### Finding the biaxial strain in the (001) plane that gives Ba2TiSnO6 (P4mm) a chosen minimum direct gap

The question here is at which biaxial strain in the (001) plane the minimum direct gap of Ba2TiSnO6 (P4mm) comes to 2.85 eV, to within 0.03 eV. Calculations with PBE in VASP 6.6.1 are used to find it. For this question, results are available only for -2, -1, 0, +1 and +2 %.

The first run, at 0 %, gives 2.71 eV. We are too low so far, but one point alone does not show the direction. A run at -1 % gives 2.84 eV. Since this falls within the tolerance, the search ends after two runs.